There are 10 crystals of four elements. We need one with a formation energy of -2.97 eV/atom within 0.10 eV/atom. Each candidate is run separately with PBEsol in VASP. Earlier runs already give the mean nearest-neighbour distance for all candidates. See the table.

| candidate | structure | mean nearest-neighbour distance (Å) |
|---|---|---|
| ZrSi2GeO8 | P1 | 1.68 |
| Mg3Zn3Se5S | P3m1 | 2.46 |
| GaInCdS4 | P222 | 2.35 |
| Ti2NbCo8W | Pmm2 | 2.44 |
| BaCaZr2O6 | Pm | 2.15 |
| Al3InSb2As2 | Pm | 2.54 |
| GaInTeS2 | Cc | 2.39 |
| Sc3Al2InN6 | P1 | 2.11 |
| Sr3Hf2TaO9 | P-3m1 | 2.19 |
| NaLaTa2O7 | I-4m2 | 2.03 |

The choice follows a trend seen in earlier results. For crystals of four elements, those with a larger mean nearest-neighbour distance mostly have a higher formation energy. Run 1 is Ti2NbCo8W. The formation energy comes out at -0.22 eV/atom. Above target. Next candidate: NaLaTa2O7, whose mean nearest-neighbour distance is smaller at 2.03 Å. Result: -3.00 eV/atom. This is the crystal in question, and the search is done.